One at a time, 11 crystals of four elements are calculated with PBEsol in the unnamed code until one has an elastic constant C12 of 43 GPa, within 4 GPa. Earlier calculations supply the following values of mean nearest-neighbour distance:

<table>
<tr><th>candidate</th><th>mean nearest-neighbour distance (Å)</th></tr>
<tr><td>MgZn5Te5S (P3m1)</td><td>2.5638</td></tr>
<tr><td>NbPtIrRu (P4mm)</td><td>2.6637</td></tr>
<tr><td>CaTi2SnO6 (P4/mmm)</td><td>2.0849</td></tr>
<tr><td>ZrNb2MoN4 (P-6m2)</td><td>2.1772</td></tr>
<tr><td>Ba2RuPbO6 (P4/mmm)</td><td>2.1876</td></tr>
<tr><td>BeCdHgSe3 (P3m1)</td><td>2.4248</td></tr>
<tr><td>V2CoNi2Si4 (P3m1)</td><td>2.3240</td></tr>
<tr><td>Zr2HfAlN4 (I-4m2)</td><td>2.1340</td></tr>
<tr><td>Zr2HfTiN4 (P4/mmm)</td><td>2.2355</td></tr>
<tr><td>Zn2AlAgSe4 (I-42m)</td><td>2.4363</td></tr>
<tr><td>AlGaAg2S4 (I-4)</td><td>2.3277</td></tr>
</table>

The choice is guided by earlier results for crystals of four elements: where the mean nearest-neighbour distance is larger, values of elastic constant C12 are mostly lower.

The first result, for CaTi2SnO6, is 115 GPa. This is above the target. A candidate with a larger mean nearest-neighbour distance should help, and BeCdHgSe3 has one, at 2.4248 Å. Its result is 38 GPa. Too low. Moving to a smaller mean nearest-neighbour distance, the next candidate is AlGaAg2S4 (2.3277 Å), which yields 66 GPa. Of all three runs, the one closest to the goal was that of BeCdHgSe3, at 38 GPa. By the results so far and the guiding rule, the crystal sought should have a mean nearest-neighbour distance between 2.3277 Å and 2.4248 Å, yet no candidate still untried lies there, and the search ends.